Screening of crystals that contain magnesium for a chosen value of the effective electron mass

Using GPAW at the GLLB-SC level, I search 14 crystals that contain magnesium for an effective electron mass of 0.14 mₑ, with a tolerance of 0.01 mₑ, calculating one candidate at a time. Before these calculations, I relaxed the crystal structures with a different method, r2SCAN.

The table gives the minimum direct gap of every candidate, as obtained in earlier calculations.

```
candidate	structure	minimum direct gap (eV)
MgZn2Se3	Imm2	3.069
MgCdSnS3	P3m1	1.942
MgCdHgS3	P3m1	1.819
Mg3Zn2CdSe3S3	P31m	3.186
SrMgTe2	R-3m	3.877
MgCdHgSe3	P3m1	1.001
MgZnCd2Te4	Cm	2.000
Mg4CBr4	I4/mmm	2.732
Mg8TeSe3S4	P3m1	3.054
MgZnCd4Te6	Cm	1.711
BaMgI2F2	Cm	4.990
MgZnSe2	R-3m	1.527
MgCdHgTe3	P3m1	0.840
MgZnTeSe	P3m1	1.197
```

Since earlier results for crystals that contain magnesium mostly pair a larger minimum direct gap with a larger effective electron mass, I use the minimum direct gap to pick which candidate to try.

1. The first candidate is MgCdHgTe3, for which I obtain 0.07 mₑ.
2. Since the value is too low, the next candidate should have a larger minimum direct gap. I take MgZnTeSe (1.197 eV), which yields 0.14 mₑ.

The value agrees with 0.14 mₑ within the tolerance, so this crystal is the answer to the search.